Here we search for the biaxial strain in the (001) plane at which the band gap of ZrO2 (I4_1/amd) equals 5.442 eV to within 0.030 eV, using G0W0@PBE in VASP. For the structures, we relied on a prior relaxation with PBEsol. The settings we can compute are limited to -1.5, 0, +1.5 and +3 %.

The starting point is 0 %, with a result of 5.648 eV.

The value is too high. With a single run we cannot yet tell the direction, so the next run is at +1.5 %, which gives 5.451 eV.

This is close enough to the target of 5.442 eV, and the search ends after two runs.